Density of TaNbGa6 (P4/mmm) as a function of biaxial strain in the (001) plane

Which biaxial strain in the (001) plane gives TaNbGa6 (P4/mmm) a density of 8.84 g/cm³, to within 0.03 g/cm³? Calculations with PBEsol in GPAW 26.7.0 are used to find out. Consider only -1.5, 0, +1.5 and +3 %, since runs at any other setting are not possible here.

The first run, at 0 %, gives 9.25 g/cm³. With the value too high, the next setting is chosen on the side indicated by the fact that stretching a crystal usually lowers its density. This is +1.5 %, and the result is 9.04 g/cm³. A linear estimate based on the last two runs gives about +2.9 %. At +3 %, the nearest available setting, the result is 8.84 g/cm³. The tolerance is satisfied, and the search is complete.